Finding the biaxial strain in the (100) plane that gives Cu3AuSn4 (C2/m) its wanted volume per atom

Which biaxial strain in the (100) plane gives Cu3AuSn4 (C2/m) a volume per atom of 19.53 Å³, within 0.03 Å³, is the question here, and calculations with r2SCAN in VASP settle it. Only the settings -2.4, -1.6, -0.8 and 0 % enter the calculations, so the answer must come from among them.

A first run at 0 % returns 19.72 Å³. The current result is too high, and stretching a crystal usually gives it more volume. The next run therefore uses -0.8 % and yields 19.51 Å³. With this result inside the tolerance, the search concludes. The runs, interpolated, give exactly 19.53 Å³ at about -0.724 %.